## Search over pressure for a target mean nearest-neighbour distance in Si3Ge2Sn3 (R3m)

The aim is to find the pressure that brings the mean nearest-neighbour distance of Si3Ge2Sn3 (R3m) to 2.5074 Å, within 0.0010 Å. We answer this with PBEsol in the unnamed plane-wave code. The available settings are limited to 0, 0.5, 1, 1.5 and 2 GPa.

The search begins at 1 GPa, which gives 2.5016 Å. The current value is too low. Since pressure usually brings the atoms closer together, the next run uses 0.5 GPa and gives 2.5080 Å.

The result meets the target of 2.5074 Å within the tolerance, so the search stops after two runs. By interpolation, the value would equal 2.5074 Å at approximately 0.547 GPa.